Selection of a crystal with a specified defect formation energy from point defects in crystals that contain gallium

The question addressed was which of 11 point defects in crystals that contain gallium attains a defect formation energy of 0.639 eV, within 0.080 eV. The defect formation energy was calculated successively for single candidates, using PET-MAD-S 1.6 with UPET.

From earlier calculations, the following values of maximum shift of a host atom are available for the candidates.

```
candidate    crystal structure                                               defect  max. shift of a host atom (Å)
AlGa2In2As5                R3m    In-on-Ga antisite (site 2 of 2), cell of 30 atoms                          0.133
Ga3In2As5                  R3m                    Cu interstitial, cell of 31 atoms                          0.116
Ga2InSb2P                 P3m1  Ga vacancy (next to 3 P and 1 Sb), cell of 23 atoms                          2.204
Ga3In3As5P                  R3           As vacancy (site 3 of 3), cell of 23 atoms                          0.759
Ti6GaPb                  P-6m2    Ga-on-Ti antisite (site 1 of 2), cell of 24 atoms                          0.147
Ga5InAs6                  P31m    In-on-Ga antisite (site 2 of 2), cell of 36 atoms                          0.142
Al5Ga2As7                   C2    Ga-on-Al antisite (site 3 of 3), cell of 28 atoms                          0.007
AlGa2As3                  P3m1    Al-on-Ga antisite (site 2 of 4), cell of 36 atoms                          0.004
GaIn2As2N                 P3m1    N-on-As antisite (next to 4 In), cell of 24 atoms                          0.327
AlGa                      C2/m                         Ga vacancy, cell of 35 atoms                          0.181
AlGa2BSb4                  R3m           Ga vacancy (site 2 of 2), cell of 31 atoms                          0.283
```

The selection is guided by earlier results for point defects in crystals that contain gallium, in which a larger maximum shift of a host atom mostly went with a higher defect formation energy.

For the Ga-on-Ti antisite in Ti6GaPb, calculated first, the result was -0.041 eV. Since the last result was too low, a candidate with a larger maximum shift of a host atom was taken. For the N-on-As antisite in GaIn2As2N (0.327 Å), 0.611 eV was obtained. The target of 0.639 eV is thus met within the tolerance, and the search is concluded after two runs.